**Which of the crystals that contain tin has the wanted formation energy**

We look for a crystal with a formation energy of −0.8687 eV/atom within 0.0500 eV/atom among 11 crystals that contain tin. Each candidate gets its own PBE+D3(BJ) calculation in VASP 6.6.1.

Earlier calculations supply the mean nearest-neighbour distance for all candidates. We list them in the table below.

| candidate | structure | mean nearest-neighbour distance (Å) |
|---|---|---|
| GeSnP2 | R3m | 2.40 |
| Zr2PtSnS8 | C2/m | 2.47 |
| ZrHfSnS6 | P3m1 | 2.56 |
| HfSnSe3S | Pm | 2.62 |
| Sn3Te2Se4 | P-3m1 | 2.82 |
| ZnSn5O6 | Pmm2 | 2.16 |
| TaMo2SnSe3S5 | P3m1 | 2.50 |
| TiSnTe2Se2 | Pm | 2.66 |
| TaSnSe2S2 | C2/m | 2.56 |
| SnTe2 | P6_3mc | 3.00 |
| Cd2GeSnO6 | R3 | 2.00 |

Earlier results for crystals that contain tin show that those with a larger mean nearest-neighbour distance mostly have a higher formation energy. We use this to guide the choice.

First we compute ZrHfSnS6 and find a formation energy of −1.2953 eV/atom. The result falls short of the target. Next comes Sn3Te2Se4, whose mean nearest-neighbour distance is larger at 2.82 Å, and it yields −0.2683 eV/atom. Fitting a straight line to the last two results places the target at a mean nearest-neighbour distance of about 2.67 Å. TiSnTe2Se2, at 2.66 Å, is the closest of those left, and its result is −0.5315 eV/atom. Too high, so we turn to a smaller mean nearest-neighbour distance and pick HfSnSe3S (2.62 Å). The result is −0.8696 eV/atom. HfSnSe3S meets the target with −0.8696 eV/atom, after four runs.